Which of 9 crystals that contain indium has a net spin moment per atom of 0.524 μB, within 0.040 μB? We calculate the net spin moment per atom for one candidate at a time, with r2SCAN+rVV10 in the unnamed code. The table below lists the volume per atom of every candidate, taken from earlier calculations.

| candidate | volume per atom (Å³) |
|---|---|
| InFeCo2 (Heusler) | 12.96 |
| MnIn2F4 (I4/mmm) | 16.89 |
| In2NiF4 (I4/mmm) | 16.04 |
| CrIn2F4 (I4/mmm) | 16.90 |
| Co3InN (Pm-3m) | 11.06 |
| In2FeF4 (I4/mmm) | 16.33 |
| Al2InFe3Co6 (Immm) | 11.81 |
| AlIn2Fe3Co6 (Immm) | 12.39 |
| Li2TmIn (Heusler) | 20.19 |

Among crystals that contain indium, a larger volume per atom mostly goes with a smaller net spin moment per atom, according to earlier results. This helps us choose.

The first candidate is Co3InN, with a net spin moment per atom of 0.657 μB. Too high. We pick a crystal with a larger volume per atom, Al2InFe3Co6 (11.81 Å³), and get 1.286 μB. Against the rule of thumb, Al2InFe3Co6 took us away from the target. The volume per atom alone does not decide the result, so the search goes on. Since the value is too high, the next candidate has a larger volume per atom: CrIn2F4 with 16.90 Å³, giving 0.526 μB. So this is the crystal we wanted, found after three runs.